Searching crystals of three elements for a wanted mean nearest-neighbour distance

The aim is to find, among 11 crystals of three elements, one with a mean nearest-neighbour distance of 2.0480 Å, within 0.0300 Å. We calculate the mean nearest-neighbour distance for one candidate at a time with PBEsol in Quantum ESPRESSO.

For each candidate, the mean atomic mass is already available:

<table>
<tr><th>candidate</th><th>mean atomic mass (u)</th></tr>
<tr><td>Zr3HfO8 (Amm2)</td><td>48.3</td></tr>
<tr><td>BaMgO2 (P4/mmm)</td><td>48.4</td></tr>
<tr><td>HfNbSe4 (P-4m2)</td><td>97.9</td></tr>
<tr><td>HfWC2 (P-3m1)</td><td>96.6</td></tr>
<tr><td>Nb4NiSn (P4/mcc)</td><td>91.5</td></tr>
<tr><td>InCu3O2 (R-3m)</td><td>56.2</td></tr>
<tr><td>CsIrS2 (R-3m)</td><td>97.3</td></tr>
<tr><td>Nb4CrN5 (P-6m2)</td><td>49.4</td></tr>
<tr><td>ZrV4N5 (R-3m)</td><td>36.5</td></tr>
<tr><td>Li2TiF6 (P4_2/mnm)</td><td>19.5</td></tr>
<tr><td>CoNiRu (I4mm)</td><td>72.9</td></tr>
</table>

The choice is guided by earlier results for crystals of three elements, where the mean nearest-neighbour distance is mostly larger when the mean atomic mass is higher.

The search begins with Nb4NiSn, at 2.5850 Å. The result is above the target, so the next candidate should have a lower mean atomic mass. ZrV4N5, with 36.5 u, comes out at 2.0613 Å. So this is the crystal we were looking for.